Using LDA in CP2K, we will calculate the effective hole mass of 10 crystals of four elements one by one until we find one at 0.13 mₑ, allowing a deviation of 0.03 mₑ. Here is the band gap of every candidate, taken from earlier calculations:

| candidate | structure | band gap (eV) |
|---|---|---|
| CdSnI3Br | Cm | 1.587 |
| Al2GaBP4 | Pmm2 | 0.671 |
| TiSnPb2O6 | Pmm2 | 2.145 |
| Al2InSb2As | Cm | 0.650 |
| GaB5P3N3 | Amm2 | 0.395 |
| Pb4TeSeS2 | P3m1 | 0.687 |
| Al2GaAsP2 | P3m1 | 1.315 |
| SiGeSn6O16 | Pmmm | 1.362 |
| Sc2AlInN4 | Pmmm | 0.692 |
| YGeSb3Te7 | P3m1 | 0.307 |

What do earlier results for crystals of four elements tell us? Mostly, a larger band gap goes together with a larger effective hole mass, and we will let this guide the choice. To start, we calculate Al2GaBP4 and obtain 0.29 mₑ. That is too high, so next is a crystal with a smaller band gap: GaB5P3N3, at 0.395 eV. It gives 0.14 mₑ. This crystal matches the target, which ends the search after two runs.